The question is which of 14 crystals that contain barium has a formation energy equal to -1.9725 eV/atom to within 0.1000 eV/atom. Candidates are calculated one after another with r2SCAN, using VASP. Table: mean nearest-neighbour distance of each candidate, taken from earlier calculations.

```
candidate              mean nearest-neighbour distance (Å)
BaSrZrTiO6 (Pmmm)                                   2.1689
BaSrPb2O6 (P4mm)                                    2.2766
Ba3Al3Si2Ge (R32)                                   2.8542
Ba2SrTi3O9 (P4/mmm)                                 2.1388
Ba2NF (R-3m)                                        2.7970
BaTiFe2O6 (R3)                                      2.0118
BaSi2 (P4_332)                                      2.7647
BaNb2Al2Pb3O12 (I4mm)                               2.0941
BaPbS2 (P2_1/c)                                     2.8542
BaHfAl2O6 (P4/mmm)                                  1.9904
BaZr2PbO6 (Cmcm)                                    2.2166
Ba2LaSbO6 (C2/m)                                    2.1864
BaSrZr2O6 (P4/mmm)                                  2.2530
BaZrFe2O6 (P4/mmm)                                  2.0512
```

Selection rule, valid for crystals that contain barium: a larger mean nearest-neighbour distance mostly indicates a higher formation energy, according to earlier results. The search begins with BaZr2PbO6, which gives -3.1950 eV/atom. To raise the result, BaSi2 is chosen, whose mean nearest-neighbour distance is larger (2.7647 Å). Its value is -0.4324 eV/atom. To lower the result, BaSrPb2O6 is chosen, whose mean nearest-neighbour distance is smaller (2.2766 Å). Its value is -1.8886 eV/atom. This crystal meets the criterion, which concludes the search.